The volume per atom of In2CuAg (Pmm2) is to reach 18.83 Å³ within 0.20 Å³. The pressure needed is found by calculations with MACE-MPA-0 in MACE. Calculations can be run at 0, 4, 8 and 16 GPa and at no other settings.

The first run, at 8 GPa, gives 18.15 Å³. Current value: too low. Because pressure lowers the volume per atom, the search moves to 0 GPa and obtains 20.27 Å³. The last two runs, joined by a straight line, put the target near 5.4 GPa. At 4 GPa, the closest setting available: 18.94 Å³. The search is complete after three runs, as this result lies within tolerance.